The question is at which pressure the lattice parameter a of Sr2ZrHfO6 (Amm2) reaches 8.1626 Å, within 0.0050 Å. I answered it with PET-MAD-S 1.6 calculations in UPET. I can only run the calculations at 0, 2, 4 and 6 GPa, so the answer has to come from one of those settings.

At 2 GPa the first calculation gives 8.2202 Å. At this point the value is too high. Since pressure usually shortens the lattice parameters, I moved to 4 GPa, which gave 8.1902 Å. The straight line through the last two results hits the target around 5.8 GPa. The closest setting is 6 GPa, and that gives 8.1621 Å. Since this is within the tolerance, I ended the search here.